Which of 14 crystals of two elements has a longitudinal speed of sound of 3.38 km/s within 0.20 km/s? To answer this, candidates were calculated one after another using LDA as implemented in VASP 6.6.1.

The candidates and their known mean atomic mass are as follows.

```
candidate           mean atomic mass (u)
BaTe (rock salt)                   132.5
TaNb (CsCl type)                   136.9
SiGe (zinc blende)                  50.4
Pd3Pb (Cu3Au type)                 131.6
BN (wurtzite)                       12.4
InN (rock salt)                     64.4
ZrC (rock salt)                     51.6
GaSb (zinc blende)                  95.7
AlPd (CsCl type)                    66.7
TaN (P-62m)                         97.5
OsPb (P2_13)                       198.7
AgBr (zinc blende)                  93.9
NbAs (I4_1md)                       83.9
SnO2 (rutile)                       50.2
```

Previous results for crystals of two elements show a general tendency for the longitudinal speed of sound to be lower when the mean atomic mass is higher, and candidates were chosen with this in mind.

The first candidate is BN, for which the longitudinal speed of sound comes out at 16.23 km/s. Being above the target, this result points to a higher mean atomic mass. OsPb, with 198.7 u, was therefore calculated next and gives 3.38 km/s. This is the crystal sought, identified after two runs.